My aim was to find the strain along [010] under uniaxial stress for which the density of Hf5N5O2 (C2/m) comes to 12.234 g/cm³ with an accuracy of 0.005 g/cm³. I did this with PBEsol in VASP. My calculations are limited to the settings -1.5, -1, -0.5 and 0 %.

My first run, at 0 %, gave 12.132 g/cm³. The value so far was too low. Since stretching a crystal usually lowers its density, I moved to -0.5 %, which gave 12.166 g/cm³. The straight line through the two most recent points meets the target at about -1.50 %, so I chose -1.5 % as the nearest possible setting. This gave 12.235 g/cm³. Because this result is within the tolerance of the target, I did not need any further runs.